### Finding the biaxial strain in the (0001) plane that gives LaLuAl2O6 (R32) the wanted mean nearest-neighbour distance

Goal: the biaxial strain in the (0001) plane that brings the mean nearest-neighbour distance of LaLuAl2O6 (R32) to 1.9510 Å, within 0.0030 Å. Each run is a calculation with r2SCAN in VASP. The setup allows runs at -2.4, -1.2, 0, +1.2 and +2.4 %, with no settings in between or beyond these.

Starting at 0 %, the calculation gives 1.9801 Å.

The value so far is too high. Since stretching a crystal usually moves its atoms apart, the next run moves to -2.4 %, which gives 1.9530 Å.

This meets the target of 1.9510 Å within the tolerance, which ends the search.